Mg6ZnCdO8 (P2/m): matching a target band gap by adjusting the biaxial strain in the (010) plane

This search asks which biaxial strain in the (010) plane gives Mg6ZnCdO8 (P2/m) a band gap of 2.72 eV, within 0.01 eV. The calculations are done with AM05 in VASP. The geometries used here come from an earlier relaxation with r2SCAN. Runs can be done at 0, +0.5, +1 and +1.5 %, but not at any setting in between or beyond.

We start at 0 % and get 2.76 eV. Starting at one end of the range gave a value above what we want. From here the search can only go one way, so we try +0.5 %. The result is 2.72 eV. This result is close enough, so no further runs are needed.